### A wanted band gap sought among crystals that contain beryllium

The search concerns 14 crystals that contain beryllium, of which one with a band gap of 7.990 eV (within 0.300 eV) is wanted. Each band gap is calculated separately with PBEsol in Quantum ESPRESSO 7.5. Relaxation of the structures had been carried out beforehand with PBE. The mean atomic mass of each candidate is already known and is listed below.

```
candidate            mean atomic mass (u)
ZnBe2Cd3Se5S (P3m1)                  70.6
HfBe12 (I4/mmm)                      22.0
Zn2BeHgS4 (P3m1)                     58.6
Be3Cd3Se5S (P3m1)                    65.9
BeCu4O6 (R-3m)                       32.7
BeCd2HgSe4 (Pm)                      93.8
BeSiN2 (P3m1)                        16.3
BeF2 (P3_121)                        15.7
CaBe3O4 (Amm2)                       16.4
BeSiN2 (I-42d)                       16.3
BeCd2HgTe4 (Pm)                     118.1
BeAg4O6 (R-3m)                       48.8
BeAu4O6 (R-3m)                       81.2
BeF2 (P6_222)                        15.7
```

Earlier results for crystals that contain beryllium show that a higher mean atomic mass mostly goes with a smaller band gap. This is used to guide the choice.

The search starts with BeSiN2 (P3m1), giving 2.737 eV. This is too low, so a crystal with a lower mean atomic mass is taken next: BeF2 (P3_121), with 15.7 u. It gives 8.223 eV. This crystal is therefore the one sought, and the search is ended.